Hf2Ti3C2N3 (Cm): setting the volume per atom by biaxial strain in the (010) plane

The question is which biaxial strain in the (010) plane brings the volume per atom of Hf2Ti3C2N3 (Cm) to 10.49 Å³, within 0.03 Å³. Calculations with PBEsol in Quantum ESPRESSO 7.5 answer it. The available settings are -4.5, -3, -1.5 and 0 %. No others can be run.

Starting at -4.5 % yields 9.82 Å³. The value so far is too low. It is known that stretching a crystal usually gives it more volume. This points to -3 %. The run there gave 10.03 Å³. A straight line through the last two results points to roughly +0.3 %. The next run uses 0 %, the nearest setting. It yields 10.48 Å³. The result lies within the tolerance. No further runs are needed.